# Screening single layers that contain selenium for a specified electron affinity

Aim: to find which of 11 single layers that contain selenium has an electron affinity of 3.8 eV, within 0.1 eV. The electron affinity is calculated with HSE06@PBE in GPAW, one candidate at a time. No relaxation was performed at this stage. The structures had already been relaxed with PBEsol. Earlier calculations give the following values of band gap for the candidates.

\begin{tabular}{lr}
\hline
candidate & band gap (eV) \\
\hline
PdSeO3 & 2.7 \\
ZrPtSn2Se4S4 & 1.1 \\
Bi2Sb2TeSe5 & 1.1 \\
CdSe & 1.0 \\
WMo3Se8 & 2.0 \\
TaHgSeS2 & 2.4 \\
In4Se5S & 1.0 \\
Bi6Te6Se2S & 1.4 \\
Zr3Se4S2 & 1.5 \\
Hf4SeS7 & 1.9 \\
PbPSe3 & 2.1 \\
\hline
\end{tabular}

Within single layers that contain selenium, the band gap and the electron affinity have so far tended to move in opposite directions, those with a larger band gap mostly having a smaller electron affinity. This informs the selection.

The calculation of Bi6Te6Se2S, as first candidate, yields 4.3 eV.

Too high. Moving to a larger band gap, the search takes Hf4SeS7, whose band gap is 1.9 eV, and obtains 4.8 eV.

Hf4SeS7 does not follow the working rule: its result lies further from the target. The band gap cannot be the whole story, so the search proceeds. Since the value lies above the target, PdSeO3 is chosen for its larger band gap of 2.7 eV. Its result is 3.7 eV.

This crystal is therefore the one sought, and no further candidates are examined.